**The volume per atom of crystals that contain gallium and the search for a target value**

Among 11 crystals that contain gallium, one with a volume per atom of 11.19 Å³ (tolerance 0.50 Å³) is sought. Each candidate is calculated in turn with PET-OMat-S in UPET.

Each candidate's mean atomic mass is known beforehand and given below.

```
candidate	mean atomic mass (u)
Al2Ga3P4N (R3m)	40
TiGa2Ag (I-4m2)	74
GaInN2 (R3m)	53
Hf3ZnGa3Co2 (P-6)	103
Al4GaAsP4 (Cm)	38
GaIn3As4 (Amm2)	89
GaInO3 (I4/mcm)	47
Al4GaInAs6 (C222)	62
Ga4SbAsP2 (R3m)	67
Sc3GaN4 (I4/mmm)	33
AlGaBN3 (Pm)	25
```

Earlier results for crystals that contain gallium show that those with a higher mean atomic mass mostly have a larger volume per atom. This guides the choice.

Start with Al2Ga3P4N: 18.95 Å³. Too high, hence AlGaBN3, with mean atomic mass 25 u, which is lower. It gives 9.29 Å³. The last two results, joined by a straight line, point to a mean atomic mass near 28 u. Sc3GaN4, at 33 u, comes nearest and gives 11.20 Å³. The result meets 11.19 Å³ within the tolerance, and this crystal is the one looked for.